**A screen of crystals of four elements for a target density**

This entry searches 12 crystals of four elements for a density of 4.609 g/cm³. A deviation of 0.300 g/cm³ is accepted. Each candidate is calculated in turn with PET-MAD-S 1.6 in UPET 0.3.1.

Already known for all candidates is the mean atomic mass. It appears in the table.

```json
[
  {"candidate": "CrW2MoO12", "structure": "Pmm2", "mean atomic mass (u)": 44},
  {"candidate": "K2CaZnF6", "structure": "P4/mmm", "mean atomic mass (u)": 30},
  {"candidate": "AlGaW2B2", "structure": "C2/m", "mean atomic mass (u)": 81},
  {"candidate": "AlGa3Bi2As2", "structure": "Pm", "mean atomic mass (u)": 100},
  {"candidate": "Ca2FeMoO6", "structure": "P2_1/c", "mean atomic mass (u)": 33},
  {"candidate": "Al3Ga4As4N3", "structure": "R3m", "mean atomic mass (u)": 50},
  {"candidate": "ZnCd3SeS3", "structure": "P3m1", "mean atomic mass (u)": 72},
  {"candidate": "InAgIN", "structure": "I2_12_12_1", "mean atomic mass (u)": 91},
  {"candidate": "Be2Hg3Se4S", "structure": "I-4m2", "mean atomic mass (u)": 97},
  {"candidate": "Ti3TaZn2Si2", "structure": "Cmme", "mean atomic mass (u)": 64},
  {"candidate": "TaMoCN", "structure": "P3m1", "mean atomic mass (u)": 76},
  {"candidate": "ZnHg2TeSe2", "structure": "Immm", "mean atomic mass (u)": 125}
]
```

The choice of candidate follows a rule for crystals of four elements. In earlier results, a higher mean atomic mass mostly came with a higher density. Candidate one is InAgIN. The calculated value is 6.236 g/cm³. This is above the target. The next candidate should have a lower mean atomic mass. The choice is ZnCd3SeS3 (72 u), which gives 4.858 g/cm³. This is the crystal sought. The search stops after two runs.